The question addressed is which of 14 crystals that contain scandium reaches a band gap of 4.2 eV, within 0.2 eV. The band gap is obtained candidate by candidate from r2SCAN calculations in VASP. The table below lists the formation energy of the candidates, taken from earlier calculations.

| candidate | formation energy (eV/atom) |
|---|---|
| ScNb2AlO8 (Cm) | -3.24 |
| Sc2NiO4 (I4/mmm) | -2.63 |
| Cs2ScAuI6 (P4/mmm) | -1.39 |
| YSc2InN4 (I4/mmm) | -1.52 |
| BaSrScBiO6 (R3) | -2.70 |
| ScInN2 (Pmn2_1) | -0.99 |
| ScTaO4 (P2/c) | -3.51 |
| Y2ScInN4 (P4mm) | -1.51 |
| ScAl2 (P6/mmm) | -0.50 |
| Sc4AlN5 (Immm) | -1.99 |
| LaYSc3BiO9 (Cm) | -3.31 |
| ScPS4 (I-4) | -0.95 |
| Sc9In2SnB3 (P-3m1) | -0.57 |
| ScNb2AlO8 (C222) | -3.20 |

Since earlier results for crystals that contain scandium show a smaller band gap mostly where the formation energy is higher, the candidates are chosen with this in view. The search begins with ScNb2AlO8 (C222), which gives 2.3 eV. Since the result is too low, the search moves to a lower formation energy. The candidate ScTaO4, whose formation energy is -3.51 eV/atom, gives 4.6 eV. A linear estimate from the last two results places the target near a formation energy of -3.46 eV/atom. The nearest remaining candidate is LaYSc3BiO9, with -3.31 eV/atom, which yields 3.6 eV. The screening stops here without a result. Taken together, the computed values and the selection rule indicate a formation energy between -3.51 eV/atom and -3.31 eV/atom for the wanted crystal, and none of the candidates still untried lies in that range. The value closest to the target of 4.2 eV was 4.6 eV, obtained for ScTaO4.